BN (P6_3/mmc): choice of strain along [11-20] under uniaxial stress for a target maximum zone-centre phonon frequency without LO shift

The target is a maximum zone-centre phonon frequency without LO shift of 1345.31 cm⁻¹ for BN (P6_3/mmc), with a tolerance of 2.00 cm⁻¹. The setting varied is strain along [11-20] under uniaxial stress. Each run is a rev-vdW-DF2 calculation in VASP. Runs are available only at 0, +1, +2 and +3 %.

The search starts at +3 %. The result there is 1307.81 cm⁻¹. An extreme setting was tried first. The value it gave was too low. Only one direction is left open. With +2 %, the value is 1320.22 cm⁻¹. By a straight line through the last two results, the target lies at about 0.0 %. 0 % is the nearest setting that can be used. It gives 1345.73 cm⁻¹. That is within the allowed distance from 1345.31 cm⁻¹. The search is complete.